**Identification of a crystal with a specified surface energy among films with (111) faces**

For 11 films with (111) faces, the task is to find one whose surface energy equals 2.29 J/m² within 0.09 J/m², by calculating the surface energy of single candidates in VASP 6.6.1 with PBEsol.

The table below lists the mean nearest-neighbour distance of the candidates, as determined in earlier calculations.

```
candidate      crystal structure    film  mean nearest-neighbour distance (Å)
Ir3Mo(111)            Cu3Au type   4.4 Å                               2.5702
LiZn(111)                  Fd-3m  10.5 Å                               2.5574
Rb2Se(111)          antifluorite   4.6 Å                               3.4482
Cs2SnBr6(111)              Fm-3m  18.7 Å                               2.8780
Te(111)                    Pm-3m  10.9 Å                               3.0757
NiAg3(111)            Cu3Au type   4.5 Å                               2.6176
ZnAu3(111)            Cu3Au type   4.6 Å                               2.7933
Ru2P(111)           antifluorite  15.8 Å                               2.3637
NiAu3(111)            Cu3Au type   9.1 Å                               2.7212
Ni(111)                      fcc  16.0 Å                               2.4366
CaCd3(111)            Cu3Au type   5.3 Å                               3.1670
```

The choice of candidates is guided by earlier results for films with (111) faces, in which a larger mean nearest-neighbour distance mostly goes with a lower surface energy.

Starting with ZnAu3(111), a value of 0.89 J/m² was obtained. As the last result is too low, Ni(111), with a smaller mean nearest-neighbour distance (2.4366 Å), was calculated next and gave 2.31 J/m². With this result inside the tolerance, the search among the crystals was concluded after two runs.